This section searches 11 crystals that contain carbon for one with a bulk modulus of 46.2 GPa, within 7.0 GPa, calculating one candidate at a time with PET-OMAD-S in UPET 0.3.1. Listed below is the formation energy for each candidate, as found in earlier calculations.

\begin{tabular}{lr}
\hline
candidate & formation energy (eV/atom) \\
\hline
Si5Ge5PbC (Cm) & 0.1724 \\
Ti3TaNb2C6 (P2/m) & -0.8427 \\
ScZr3B2C4 (Amm2) & -0.7147 \\
ZrHf2C3 (I4/mmm) & -0.9826 \\
NbRuCN (P-6m2) & -0.1415 \\
NbSnC2 (P-3m1) & 0.4713 \\
Zr3Hf3Al6C10 (P-3m1) & -0.6125 \\
Ge2Pb3C (I-4m2) & 0.7902 \\
TiVC2 (P-6m2) & -0.4862 \\
Zr2VC3 (P-3m1) & -0.7408 \\
ZrHf2C3 (Immm) & -0.9827 \\
\hline
\end{tabular}

Earlier results for crystals that contain carbon show that those with a higher formation energy mostly have a lower bulk modulus. This guides the choice of candidates.

The search begins with TiVC2, which gives 221.2 GPa. For Ge2Pb3C, chosen for its higher formation energy of 0.7902 eV/atom after a result that was too high, the calculation gives 48.2 GPa. Since the result falls within the tolerance of the target, this crystal is the answer and the search ends.